To pin down the biaxial strain in the (0001) plane at which Al7As5P2 (R3m) had a minimum direct gap of 1.853 eV, within 0.010 eV, a series of PBE runs was made in Quantum ESPRESSO. Only a fixed set of settings was available for the simulations: -1, -0.5, 0, +0.5 and +1 %.

At −1 %, the starting point, the result was 2.007 eV. An extreme setting opened the search and produced a value above the target. The next step therefore went the only way left, to −0.5 %, where the result was 1.971 eV. According to a linear estimate from the last two points, the target lay at about +1.14 %. The run at +1 %, the nearest setting, gave 1.819 eV. A linear estimate from the last two runs put the target near +0.66 %, so the run was made at +0.5 %, the closest setting available. It gave 1.881 eV. In the end the target of 1.853 eV was bracketed but not met. The results for the neighbouring settings +0.5 % and +1 % both fell outside the tolerance, with +0.5 % nearer at 1.881 eV. Joining them with a straight line gave an estimate of about +0.73 % for the point where the target would be reached.